For GaAs (zinc blende), the share of As replaced by P is sought at which the longitudinal speed of sound equals 6.088 km/s to within 0.060 km/s. The runs use PBEsol in VASP. Calculations can be done at 0, 25, 50, 75 and 100 % and at no other setting.

Starting at 75 %, the result is 5.751 km/s.

With the value too low and the direction unknown after one run, the next run is at 25 %. It yields 5.150 km/s.

Since the last step moved away from the target, the next run is at 100 %, on the opposite side, and yields 6.128 km/s.

With this value the target of 6.088 km/s is met, and no further run is needed.